### Solution: choosing one of the crystals of four elements by its elastic constant C12

Question: which of these 10 crystals of four elements reaches an elastic constant C12 of 58 GPa, within 4 GPa? I answer it by calculating candidates one by one with MACE-MPA-0+D3(BJ) in MACE 0.3.16. For each candidate I already know the formation energy from earlier calculations:

| candidate | structure | formation energy (eV/atom) |
|---|---|---|
| LiAlCd2Te4 | I-42m | -0.508 |
| Al2CuAgSe4 | I-4 | -0.583 |
| YNbSi2O8 | I-4m2 | -3.064 |
| GaIn3Se3S | P3m1 | -0.535 |
| Hg2GeSnP4 | I-4 | 0.052 |
| TiSnPb2O6 | P4/mmm | -2.055 |
| AlIn2AsP2 | P3m1 | -0.253 |
| ZnAl2SnO6 | P-3m1 | -2.326 |
| NbAg3Te3Se | R3m | -0.179 |
| Cs2TaNbO6 | P4/mmm | -2.507 |

In earlier results for crystals of four elements, the elastic constant C12 is mostly lower when the formation energy is higher. This tells me which candidate to try.

The first candidate is ZnAl2SnO6. Its elastic constant C12 is 126 GPa. The value is too high, so the next candidate is NbAg3Te3Se, with a higher formation energy of -0.179 eV/atom. It yields 19 GPa. The value is too low, so the next candidate is TiSnPb2O6, with a lower formation energy of -2.055 eV/atom. It yields 118 GPa. A straight line through the last two results puts the target at a formation energy of about -0.918 eV/atom. Of the crystals left, Al2CuAgSe4 comes nearest (-0.583 eV/atom), and it gives 57 GPa. The result is within the tolerance, so this is the crystal I wanted.